### Worked solution: matching the mean nearest-neighbour distance of Cu2ZnSnSe4 (I-4) by choice of biaxial strain in the (001) plane

The task is to find the biaxial strain in the (001) plane that brings the mean nearest-neighbour distance of Cu2ZnSnSe4 (I-4) to 2.4313 Å within 0.0010 Å. I use PBEsol in the unnamed code for each run. I can only carry out calculations at -2, -1, 0, +1 and +2 % and at no other setting.

I start at 0 %, which gives 2.4184 Å. So far the value is too low. From physics, stretching a crystal usually moves its atoms apart. I therefore continue with +1 %, and the result is 2.4245 Å. I draw a straight line through the last two results. It meets the target near +2.1 %, so I run at +2 %, the closest setting, and get 2.4308 Å. That is close enough to the target of 2.4313 Å, and I stop.